# The formation energy across crystals that contain zirconium and the search for a target value

The study searches 10 crystals that contain zirconium for one with a formation energy of -3.0170 eV/atom, within 0.1000 eV/atom. We compute the formation energy for one candidate after another, using PBE in the unnamed plane-wave code. Previous calculations supply the mean nearest-neighbour distance for each candidate, listed here.

```
candidate,mean nearest-neighbour distance (Å)
ZrTiMo2Si4 (Pmm2),2.5620
Zr3Hf3N8 (Imm2),2.1289
Ba2ZrTiO6 (Pmm2),2.1496
Zr4Al3Ga (Pmmm),2.9805
Zr2NbW3N6 (P3m1),2.1850
Zr2N2O (C2/m),2.1493
Ca2ZrTiO6 (P4/mmm),2.1398
Zr3GeO8 (I-42m),1.9609
Zr2NbVSi4 (Pmmm),2.6076
ZrHfO4 (R-3m),2.2073
```

Earlier work on crystals that contain zirconium shows the formation energy mostly rising together with the mean nearest-neighbour distance, so candidates with a larger mean nearest-neighbour distance are expected to have a higher formation energy.

1. The search starts with Zr3Hf3N8 and yields -1.5327 eV/atom.
2. The result exceeds the target. We therefore pick Zr3GeO8, whose mean nearest-neighbour distance is smaller at 1.9609 Å, and obtain -2.9651 eV/atom.

The search ends with Zr3GeO8, at -2.9651 eV/atom, after two runs.